# Tuning the band gap of Li3Sb (Fm-3m) by shear strain between [001] and [110]

Which shear strain between [001] and [110] gives Li3Sb (Fm-3m) a band gap of 1.16 eV, within 0.01 eV? Runs with HSE06@PBE in GPAW 26.7.0 settle it. The crystal structures were relaxed beforehand with r2SCAN. Runs are possible only at the following settings: 0, +1.8, +3.6 and +5.4 %.

Starting at 0 % gives 1.20 eV. Starting at the extreme setting left a value that is too high. Every remaining setting lies on one side. The next run uses +1.8 % and gives 1.16 eV. The result lies within the tolerance, so no further run is needed.